**A target minimum optical phonon frequency among crystals of three elements**

Among 15 crystals of three elements, I looked for one with a minimum optical phonon frequency of 83 cm⁻¹, within 4 cm⁻¹. I calculated the minimum optical phonon frequency with PET-OMat-S in UPET 0.3.1, one candidate at a time.

For reference, this table shows the bulk modulus of each candidate from earlier calculations.

\begin{tabular}{lr}
\hline
candidate & bulk modulus (GPa) \\
\hline
Ti3Al3Ru2 (Pmm2) & 143.36 \\
Al2Co5Pt (R-3m) & 186.40 \\
TiNbC2 (P4/mmm) & 268.08 \\
HfVGe2 (R-3m) & 130.65 \\
NbVTe5 (Amm2) & 38.01 \\
MgZn3Se4 (P3m1) & 52.22 \\
Sc3In2N5 (R-3m) & 177.45 \\
LaAlO3 (cubic perovskite) & 192.48 \\
CuPtSn2 (Pnnm) & 107.52 \\
HfFe2O4 (spinel) & 138.49 \\
NaMgSb (P4/nmm) & 26.56 \\
FeNiB8 (C2/m) & 231.32 \\
Ga4CuIr (I422) & 110.70 \\
Si7GeC8 (R3m) & 202.97 \\
CsV2P2 (I4/mmm) & 36.56 \\
\hline
\end{tabular}

The choice of candidates follows earlier results for crystals of three elements: there, those whose bulk modulus is higher mostly have a minimum optical phonon frequency that is higher as well.

First I calculated Ti3Al3Ru2 and got 54 cm⁻¹. Since the result was too low, the next candidate needed a higher bulk modulus. I chose Sc3In2N5, with 177.45 GPa, and got 80 cm⁻¹. That matches the target of 83 cm⁻¹ within the tolerance, which makes this crystal the one sought. The search took two runs.